Using rSCAN in GPAW 26.7.0, I vary the biaxial strain in the (111) plane until the density of SiC (zinc blende) is 3.342 g/cm³ to within 0.010 g/cm³. My runs have to be done at one of -2, -1, 0, +1 and +2 %.

Run 1 at +1 %: 3.165 g/cm³.

The current value is too low, and stretching a crystal usually lowers its density. That points me to 0 %, which came out at 3.223 g/cm³.

A straight line through the last two runs reaches the target at about −2.1 %. The nearest setting available is −2 %, which gives 3.342 g/cm³.

This is within tolerance, so the search ends after three runs.

The table below collects the runs from this entry in the order I ran them.

```
strain (%)  density (g/cm³)
1                     3.165
0                     3.223
−2                    3.342
```